Out of 10 crystals that contain ruthenium, we wanted the one whose net spin moment per atom is 0.103 μB, give or take 0.010 μB. Each candidate was calculated in turn with TPSS, using VASP. For the crystal structures, a relaxation with another method, PBE, was done first.

From earlier calculations, the density of states near the Fermi level of each candidate is already known:

```
candidate	structure	DOS within 0.2 eV of the Fermi level (states/eV per atom)
CoIr2Ru	C2/m	1.1
BaRu2PbO6	Imm2	0.3
La2AlRuO6	P4/mmm	0.2
Zr2VRu3Si3	Amm2	0.6
SmRuSi	P4/nmm	2.2
TiRuPb2O6	P4/mmm	0.3
CoRu	Cmmm	1.4
CoNi2RuSi4	Pm	0.4
Sr2NbRuO6	I4/m	0.3
BaSrRu2O6	Imm2	0.3
```

Earlier results for crystals that contain ruthenium show that those with a higher density of states near the Fermi level mostly have a larger net spin moment per atom. That gives a sensible way to choose which candidate to try.

For the first run I took TiRuPb2O6, and the result is 0.144 μB.

The value is too high. Going to a lower density of states near the Fermi level leads to La2AlRuO6 at 0.2 states/eV per atom, which gives 0.097 μB.

This crystal is the answer, since its result is within the tolerance of the target.